Looking through crystals that contain rhenium for a target density of states near the Fermi level

The question was which of 8 crystals that contain rhenium comes to a density of states near the Fermi level of 0.222 states/eV per atom, within 0.020 states/eV per atom. I calculated the density of states near the Fermi level one candidate at a time with r2SCAN in GPAW. For the structures, I took the ones previously relaxed with PBE. Below is a table of the candidates with their mean atomic mass, known in advance.

```
candidate  structure  mean atomic mass (u)
ReWP4             Cm                    82
CoCuRePb       F-43m                   129
Sr2ZnReO6      Fm-3m                    52
FeReB8          C2/m                    33
VReSi4          C2/m                    58
TaReB           Fmmm                   126
ReWO6         P4/mmm                    58
NbReB           Fmmm                    97
```

Since earlier results for crystals that contain rhenium show that a higher mean atomic mass mostly comes with a higher density of states near the Fermi level, I let this guide the choice. To begin with I took Sr2ZnReO6, which gave 0.403 states/eV per atom. Since the result was above the target, I moved to FeReB8, with a lower mean atomic mass of 33 u, and got 0.217 states/eV per atom. That matches 0.222 states/eV per atom, so this crystal is the one the search was after.